Using PBE+D3(BJ) in VASP, we search 14 crystals that contain oxygen for one with an electronic permittivity of 6.93, allowing a deviation of 0.20. Candidates are calculated one at a time.

We start from the band gap of each candidate, which earlier calculations have already provided:

| candidate | structure | band gap (eV) |
|---|---|---|
| CrO3 | Ama2 | 1.936 |
| LiIO4 | I4_1/a | 1.597 |
| Ge2CO2 | I-4m2 | 1.425 |
| TeSeO6 | C2 | 1.996 |
| CaSnO2 | P4mm | 1.429 |
| CaH2O2 | P-3m1 | 4.312 |
| SbOF | P2_1/c | 2.953 |
| ZrMo2O8 | P-3m1 | 3.142 |
| LaYI2O2 | Imma | 3.540 |
| ZnSn3O4 | Amm2 | 0.749 |
| SiO2 | I4/mcm | 4.766 |
| Sb2IBrO2 | P4mm | 1.235 |
| AlBiO3 | R3c | 2.831 |
| Li2TeO3 | Cmm2 | 2.288 |

The choice of candidate is guided by earlier results for crystals that contain oxygen, in which a larger band gap mostly came with a lower electronic permittivity.

The first candidate is CaSnO2, with an electronic permittivity of 5.73. Too low. The next choice is ZnSn3O4, with a smaller band gap of 0.749 eV, and it yields 6.87. This crystal is the one we were looking for, so the search ends after two runs.